This search goes through 12 crystals that contain gallium to find one with a maximum zone-centre phonon frequency without LO shift of 249.15 cm⁻¹ within 20.00 cm⁻¹. The calculations use vdW-DF-cx in SIESTA, one crystal at a time.

Earlier calculations provide the volume per atom for every candidate, as summarised below.

```json
[
  {"candidate": "GaGe (zinc blende)", "volume per atom (Å³)": 23.99},
  {"candidate": "Ga2Te2Se (R-3m)", "volume per atom (Å³)": 25.56},
  {"candidate": "GaSb (wurtzite)", "volume per atom (Å³)": 29.60},
  {"candidate": "GaAs (zinc blende)", "volume per atom (Å³)": 23.61},
  {"candidate": "GaP (wurtzite)", "volume per atom (Å³)": 20.77},
  {"candidate": "GaSb (zinc blende)", "volume per atom (Å³)": 29.51},
  {"candidate": "Ga2Pt (antifluorite)", "volume per atom (Å³)": 17.82},
  {"candidate": "GaN (zinc blende)", "volume per atom (Å³)": 11.66},
  {"candidate": "GaP (zinc blende)", "volume per atom (Å³)": 20.83},
  {"candidate": "GaIn3Sb2As2 (R3m)", "volume per atom (Å³)": 30.82},
  {"candidate": "GaN (wurtzite)", "volume per atom (Å³)": 11.67},
  {"candidate": "GaInCu2O4 (P-3m1)", "volume per atom (Å³)": 12.57}
]
```

In earlier results for crystals that contain gallium, crystals with a larger volume per atom were mostly found to have a lower maximum zone-centre phonon frequency without LO shift. This is taken into account when selecting the next candidate.

1. The first candidate is GaP (wurtzite), and its maximum zone-centre phonon frequency without LO shift comes out as 362.65 cm⁻¹.
2. The result lies above the target. We therefore move to a larger volume per atom and calculate Ga2Te2Se (25.56 Å³), which yields 179.36 cm⁻¹.
3. A straight line through the last two results places the target at a volume per atom of about 23.74 Å³. The closest remaining candidate is GaAs (23.61 Å³), which gives 262.14 cm⁻¹.

This crystal is the one sought, and the search ends with three runs in total.